At which biaxial strain in the (001) plane does the strain normal to the plane of Si3GeO8 (Cmmm) come to 0.5 %, within 0.1 %? We find out with LDA in SIESTA. Our data set gives results at -1.6, -0.8, +0.8 and +1.6 % only.

Run one uses +0.8 % and yields -0.4 %.

Physics points the way here: a crystal that is stretched in a plane usually gets thinner across it. With the value too low, we pick -1.6 %. The result is 0.9 %.

A straight line through the last two runs reaches the target at about -0.86 %. The nearest available setting is -0.8 %. It gives 0.5 %.

The result is within the tolerance, so no further run is needed.